Calculations with MACE-MPA-0 in MACE are used to find the biaxial strain in the (001) plane at which the mean nearest-neighbour distance of TaTlO4 (Cmc2_1) equals 2.072 Å within 0.001 Å. The available settings are -1.6, -0.8, 0, +0.8 and +1.6 %. No other setting can be run.

The search begins at 0 %, with a result of 2.064 Å.

It is known that stretching a crystal usually moves its atoms apart. Because the current value is too low, the next run used +1.6 % and obtained 2.072 Å.

That meets the target: at +1.6 %, the result is 2.072 Å, after two runs.